Selecting among crystals of space group Cm by mean nearest-neighbour distance

Which of the 15 crystals of space group Cm has a mean nearest-neighbour distance of 2.1859 Å? A result within 0.0300 Å is accepted, and the mean nearest-neighbour distance is obtained for each candidate separately from PBE calculations in CP2K. For all candidates, the mean atomic mass is known in advance. The values are as follows.

```
candidate     mean atomic mass (u)
TiVO4                           27
Al5CoAg                         43
Si7Ge3SnC5                      37
Si6Ge3C                         40
SiSnC2                          43
Hg2SeS                         128
Ta2Nb4C3                        86
Al2SiGeO7                       24
Hf2TiVO8                        49
Ge2BiSbTeSe4                   102
MgZnGe2O6                       33
SiGe3Sn2                        81
Ca4TeSe3                        66
Al4Co3                          41
Si4Ge5Sn                        59
```

The selection is guided by earlier results for crystals of space group Cm, in which a higher mean atomic mass mostly accompanies a larger mean nearest-neighbour distance.

A first calculation is made for Al2SiGeO7, giving 1.7167 Å.

The value lies below the target. A candidate with a higher mean atomic mass is therefore needed, and Ca4TeSe3, with 66 u, is calculated, giving 2.8832 Å.

A straight line through the last two results puts the target at a mean atomic mass of about 41 u. Of the remaining candidates, Al4Co3 comes nearest (41 u), and it gives 2.4072 Å.

Drawing a straight line through the two most recent results places the target near a mean atomic mass of 29 u. The candidate closest to this is TiVO4 (27 u), which yields 1.8308 Å.

If the last two results are joined by a straight line, the target corresponds to a mean atomic mass of roughly 36 u. Among those not yet calculated, Si7Ge3SnC5 (37 u) is nearest, and the result is 2.0365 Å.

This is too low, so a crystal with a higher mean atomic mass is taken next: Si6Ge3C, whose mean atomic mass is 40 u. It gives 2.2130 Å.

This result is within the tolerance of the target, so the search among the crystals is complete.